### Finding a crystal with a target minimum direct gap among crystals that contain calcium

Out of 12 crystals that contain calcium, which has a minimum direct gap of 5.01 eV, within 0.10 eV? I computed candidates one after another with HSE06@PBE in GPAW. Relaxation was done separately, with PBEsol. Each candidate's mean atomic mass is known in advance:

\begin{tabular}{lr}
\hline
candidate & mean atomic mass (u) \\
\hline
CaZn5O6 (R3) & 38.58 \\
SrCaSn (Pnma) & 82.14 \\
CaGeN2 (R-3m) & 35.18 \\
CaLiAlF6 (P-31c) & 20.89 \\
CaZn2P2 (P-3m1) & 46.56 \\
Ca6SbPN2 (P4/mmm) & 42.12 \\
Ca2BeN2 (I4/mmm) & 23.44 \\
Ca4P2O (I4/mmm) & 34.04 \\
BaCaMg4As4 (P2/m) & 57.43 \\
Na2CaOF2 (P4/mmm) & 23.34 \\
CaMg2CdS4 (Cm) & 41.17 \\
Ca2SbBr (P-6m2) & 70.45 \\
\hline
\end{tabular}

Earlier results for crystals that contain calcium show that a higher mean atomic mass mostly goes with a smaller minimum direct gap, which guides the choice here.

First candidate CaZn2P2, result 1.92 eV. As the value fell short of the target, Na2CaOF2, whose mean atomic mass is lower at 23.34 u, was calculated next and gave 3.79 eV. Too low. A lower mean atomic mass should help, so the next candidate is CaLiAlF6, with a mean atomic mass of 20.89 u. It gives 10.21 eV. The search stops here with no candidate found. Both the data so far and the guiding rule point to a mean atomic mass between 20.89 u and 23.34 u. No untried crystal has one in that range. The closest after three runs was the value for Na2CaOF2, 3.79 eV.